At which biaxial strain in the (001) plane does the density of ZnBe5O6 (Cm) reach 3.59 g/cm³, within 0.01 g/cm³? Calculations with PBE in VASP answer the question. Calculations are available only at -1, 0, +1 and +2 %.

The calculation at 0 %, the first in the series, gives 3.65 g/cm³.

The value found up to this point is too high. Stretching a crystal usually lowers its density, so the search moves to +1 %, where the result is 3.60 g/cm³. This meets the target of 3.59 g/cm³ within the tolerance, which ends the search.